Screening crystals that contain carbon for a target electronic permittivity

We looked for a crystal with an electronic permittivity of 7.5, give or take 0.1, among 12 crystals that contain carbon. Candidates were calculated one by one with PBEsol in VASP 6.6.1.

The minimum direct gap of every candidate is already known from earlier calculations:

```json
[
  {"candidate": "TiC2O6", "structure": "C222", "minimum direct gap (eV)": 2.865},
  {"candidate": "Si3CO8", "structure": "Cmmm", "minimum direct gap (eV)": 2.064},
  {"candidate": "MgAg2C2O6", "structure": "R-3", "minimum direct gap (eV)": 1.579},
  {"candidate": "CaCS3", "structure": "R-3c", "minimum direct gap (eV)": 1.627},
  {"candidate": "CsAlC2O6", "structure": "R-3", "minimum direct gap (eV)": 4.788},
  {"candidate": "CaMgC2N4", "structure": "C2/m", "minimum direct gap (eV)": 4.187},
  {"candidate": "Si7SnC8", "structure": "F-43m", "minimum direct gap (eV)": 1.346},
  {"candidate": "ZnCN2", "structure": "R-3m", "minimum direct gap (eV)": 3.245},
  {"candidate": "LiCSN", "structure": "R3m", "minimum direct gap (eV)": 4.811},
  {"candidate": "Mg2ZnC3N6", "structure": "C2/m", "minimum direct gap (eV)": 3.126},
  {"candidate": "MgCdC2O6", "structure": "R-3", "minimum direct gap (eV)": 4.546},
  {"candidate": "MgCd2C3N6", "structure": "C2/m", "minimum direct gap (eV)": 2.566}
]
```

The choice is guided by earlier results for crystals that contain carbon, where the electronic permittivity is mostly lower when the minimum direct gap is larger. Starting with Si3CO8, we get 4.3. Too low. We move to a smaller minimum direct gap and try Si7SnC8 (1.346 eV), which gives 7.6. So this is the crystal we were looking for.